The aim is to find the biaxial strain in the (10-10) plane at which the in-plane stress of Si3Ge (P3m1) reaches −2.16 GPa, to within 0.40 GPa. Calculations with LDA in GPAW are used for this. No settings other than -2, -1, +1 and +2 % are available for calculation.

A first run at −2 % yields −4.27 GPa. With the result too low and given that more stretching needs more tensile stress, the search moves to +1 %: 2.10 GPa. A straight line through the last two runs reaches the target at about −1.0 %. The nearest available setting is −1 %, which gives −2.08 GPa. The result is close enough to the target, and no further runs are needed.